## Finding the thickness of a film with (110) faces that sets the minimum direct gap of AlAs (zinc blende)

Goal: find the thickness of a film with (110) faces that gives AlAs (zinc blende) a minimum direct gap of 2.872 eV, to within 0.030 eV. Each run is an HSE06 calculation in VASP. The relaxed structures come from PBEsol. The available settings are 4, 8, 12 and 16.1 Å. No other settings can be run.

We start at 8 Å. The result is 2.347 eV.

This is too low. One run does not show which way to go, so we try 12 Å. It gives 2.284 eV.

That moved away from the target. The next run is on the other side, at 4 Å. It gives 2.892 eV.

That matches 2.872 eV within the tolerance, and the search is done.